For Ta6CN5 (P2/m), the question is which pressure yields a mean nearest-neighbour distance of 2.1686 Å within 0.0005 Å. Calculations with PBEsol, carried out in Quantum ESPRESSO, provide the answer. No settings other than 0, 1.5, 3 and 6 GPa were considered in the runs.

We begin at 0 GPa, where the calculation yields 2.1739 Å. The current value is too high, and the physics offers a clear guide here: pressure usually brings the atoms closer together. Following this, the search turns to 3 GPa, where the value is 2.1684 Å.

This meets the target of 2.1686 Å within the tolerance, which concludes the search after two runs. Between the calculated points, exactly 2.1686 Å corresponds to roughly 2.89 GPa.